## Finding the strain along [1-100] under uniaxial stress that gives Al6C3N2 (R-3m) the uniaxial stress we want

We want the strain along [1-100] under uniaxial stress at which the uniaxial stress of Al6C3N2 (R-3m) reaches −1.341 GPa, within 0.200 GPa, and we find it with GAM calculations in VASP. We can only run calculations at -1, -0.5, +0.5 and +1 %, so those are the settings we have to work with.

At −1 %, our first calculation gives −2.438 GPa. Right now we are too low. Here the physics helps: more stretching needs more tensile stress. That points us to −0.5 %, which gives −1.272 GPa. That falls inside the tolerance around the target, and we are done after two runs.